I want the biaxial strain in the (001) plane at which the minimum direct gap of Ga3AlN4 (Pm) reaches 2.162 eV, within 0.009 eV. I calculate it with revTPSS in VASP 6.6.1. The geometries come from an earlier PBE relaxation. My choice is limited to -3, -2, -1 and 0 %.

At 0 % the result is 2.092 eV.

I started at one end of the available settings and the value was too low. Every remaining setting lies on one side. With −2 % the value is 2.219 eV.

A linear estimate gives about −1.1 %. I take −1 %, the nearest setting, and get 2.161 eV.

This result is within the tolerance, so no further runs are needed.

The table lists every run so far, in the order of execution.

| strain (%) | minimum direct gap (eV) |
|---|---|
| 0 | 2.092 |
| −2 | 2.219 |
| −1 | 2.161 |